Sought is the biaxial strain in the (0001) plane that brings the density of Zr2Rh3Mo (R-3m) to 9.343 g/cm³, to within 0.030 g/cm³, as calculated with PBE in VASP. Runs can be done only at -3, -1.5, 0, +1.5 and +3 %.

Run one is made at +3 % and gives 9.192 g/cm³. So far the result is too low, and stretching a crystal usually lowers its density. This points to 0 % as the next setting. It gives 9.534 g/cm³. From the last two runs, a linear estimate gives about +1.7 %. Of the settings available, +1.5 % is nearest: 9.363 g/cm³. Here the result meets the target of 9.343 g/cm³ within the tolerance, and the search is finished.